**Selection from crystals that contain silicon by density**

Among 11 crystals that contain silicon, a crystal with a density of 8.68 g/cm³, within 0.20 g/cm³, was sought. The density was calculated for one candidate at a time with MACE-MPA-0 in MACE. Each candidate is listed below with its mean atomic mass, which was available before the search.

| candidate | structure | mean atomic mass (u) |
|---|---|---|
| Si4GeC5 | P3m1 | 25 |
| Si5Ge7 | Cm | 54 |
| HfCoNiSi2 | P4_2/mmc | 70 |
| CoNi6PtSi4 | Pm | 60 |
| NbMoSi4 | Cmme | 50 |
| CuSiH2O4 | Pm | 20 |
| Si7Ge3SnC5 | Cm | 37 |
| Si7Ge2Sn | Cm | 46 |
| Ni3PtSi4 | R3 | 60 |
| ZrTiSi2O8 | P1 | 27 |
| Si7Sn | P2_1/m | 39 |

Earlier results for crystals that contain silicon show that those with a higher mean atomic mass mostly have a higher density. This trend guided the choice of candidates.

1. First, Si7Ge3SnC5 was calculated. The result is 4.16 g/cm³.
2. Since the value falls short of the target, HfCoNiSi2 was taken next because of its higher mean atomic mass of 70 u. The result is 8.62 g/cm³.

This crystal meets the criterion, and the search stops here.